### Selection from crystals that contain vanadium by shear modulus

We search 8 crystals that contain vanadium for one with a shear modulus of 221.43 GPa to within 7.00 GPa, computing each candidate in turn with PET-OMat-S in UPET. Earlier calculations give the formation energy of each candidate:

```
candidate         formation energy (eV/atom)
TaVN2 (Pmm2)                         −1.1725
NbV2Zn (Ama2)                         0.0557
V3Cr3Ga2 (Pmm2)                      −0.1128
V5W2N7 (P-6m2)                       −0.9781
VMoAs2 (P3m1)                        −0.3232
Nb5VN6 (P-6m2)                       −1.0484
VMoP2 (P3m1)                         −0.7354
ZrV2Co2 (I4/mmm)                      0.0379
```

For crystals that contain vanadium, a lower shear modulus has mostly been found together with a higher formation energy, and the selection relies on this.

The search begins with VMoP2. Its calculated shear modulus is 130.10 GPa. The result falls short of the target. We turn to TaVN2, whose formation energy is lower at −1.1725 eV/atom, and obtain 223.38 GPa. This is the crystal sought, and the search ends after two runs.